Searching over the pressure to reach a target volume per atom for WS2 (P6_3/mmc)

For WS2 (P6_3/mmc), we looked for the pressure at which the volume per atom was 17.11 Å³, give or take 0.04 Å³. We ran PBE+D3(BJ) in GPAW at one setting after another. We could only run calculations at 0, 1, 2 and 3 GPa, so we limited the search to these settings.

At 0 GPa, the first calculation gave 17.40 Å³. At this point the value was too high. We knew that pressure lowers the volume per atom, so we chose 2 GPa as the next setting, on the side that this pointed to. It gave 16.84 Å³. Using a linear estimate from the last two runs, we expected the target at about 1.0 GPa. The run at 1 GPa, the nearest available setting, gave 17.09 Å³. This was within the tolerance, so the search stopped here.